Crystals of space group Cm selected by transverse speed of sound

Which of 11 crystals of space group Cm has a transverse speed of sound of 4.127 km/s, to within 0.080 km/s? The transverse speed of sound is obtained candidate by candidate from MACE-MPA-0+D3(BJ) calculations in MACE. Already known for all candidates is the mean atomic mass, shown in the table below.

```
candidate    mean atomic mass (u)
LuGa3O6                     48.01
Al6GaP7                     32.03
MgZn2Be2O5                  25.31
Sc3AlO6                     25.78
YAl2Ga4InN8                 40.54
Ga3In2As5                   81.34
ScGa2InO6                   39.52
Mg2SiGeO6                   24.53
Mg2TiSiO6                   22.06
GePbN2O                     64.77
Ga2InSb2As                  95.45
```

The choice of candidates rests on a trend seen in earlier results for crystals of space group Cm, where a higher mean atomic mass mostly comes with a lower transverse speed of sound. The initial calculation, for Al6GaP7, yields 4.045 km/s. Since the result is too low, Sc3AlO6 is chosen next for its lower mean atomic mass (25.78 u). Its calculation yields 3.892 km/s. The calculation for Sc3AlO6 contradicts the rule of thumb, moving the result away from the target. Other factors besides the mean atomic mass play a role, and the search continues. As the result falls short of the target, the next candidate has a lower mean atomic mass. This is Mg2TiSiO6, at 22.06 u, which gives 4.133 km/s. The result matches the target of 4.127 km/s within the tolerance, so this is the crystal that was looked for.